### Finding the biaxial strain in the (001) plane at which MoO3 (P2_1/m) reaches a chosen volume per atom

The aim here is to find the biaxial strain in the (001) plane at which the volume per atom of MoO3 (P2_1/m) reaches 11.750 Å³, within 0.004 Å³. This is done with calculations using LDA in SIESTA. It should be kept in mind that runs are possible only at -1.5, -1, -0.5 and 0 %.

Starting at 0 %, the calculated value is 11.840 Å³.

Because stretching a crystal usually gives it more volume, and the value at this point is too high, it makes sense to move to -0.5 %. This run gave 11.801 Å³.

Drawing a straight line through the last two results puts the target at about -1.15 %. The closest available setting is -1 %, and there the value is 11.771 Å³.

From the last two runs, a straight line would reach the target near -1.35 %. Since the nearest available setting is -1.5 %, the next run uses it and gives 11.750 Å³.

With this value inside the tolerance, the search is finished.